At which strain along [001] under uniaxial stress does the uniaxial stress of ZnS (zinc blende) reach 1.23 GPa? A deviation of 0.10 GPa is allowed. The runs use PBEsol in VASP. The settings at which a calculation may be performed are restricted to -2, -1, +1 and +2 %.

Start at -2 %. The result is -1.11 GPa.

So far the result was too low. It is known that more stretching needs more tensile stress. That pointed to -1 % as the next setting. The run gave -0.57 GPa.

The last two runs give a straight line. That line hits the target at roughly +2.3 %. So the next run is at +2 %. It yields 1.21 GPa.

This result is within the tolerance. In total the search used three runs.